The search ran over 10 crystals that contain aluminium, looking for a maximum zone-centre phonon frequency without LO shift of 242 cm⁻¹ within 20 cm⁻¹. Candidates were calculated one after another with PBEsol in VASP 6.6.1.

Earlier calculations had already given us the mean nearest-neighbour distance of all the candidates. They are listed here.

```
candidate           mean nearest-neighbour distance (Å)
YAlGa2N4 (Pm)                                    1.9416
Al2Ga2As3P (P-4m2)                               2.4258
Al2GaAsN2 (P3m1)                                 2.0104
AlGaBi2 (R3m)                                    2.7426
NbAlO4 (I-4m2)                                   1.9291
AlIn2AsP2 (Imm2)                                 2.4407
AlCo2Ag (P4/mmm)                                 2.5989
ZrAlPd2 (Heusler)                                2.7650
AlAg (WC type)                                   2.7625
Al5CuWMo (P4/mmm)                                2.6551
```

Earlier work on crystals that contain aluminium had shown that a larger mean nearest-neighbour distance mostly meant a lower maximum zone-centre phonon frequency without LO shift, so we chose accordingly. Our first calculation was for Al2GaAsN2 and gave a maximum zone-centre phonon frequency without LO shift of 622 cm⁻¹. It was too high, so we went for a crystal with a larger mean nearest-neighbour distance. That was Al5CuWMo, at 2.6551 Å, and it came out at 394 cm⁻¹. With the result above the target, we chose ZrAlPd2, which had a larger mean nearest-neighbour distance at 2.7650 Å, and got 243 cm⁻¹. That result met the target, and we were done after three runs.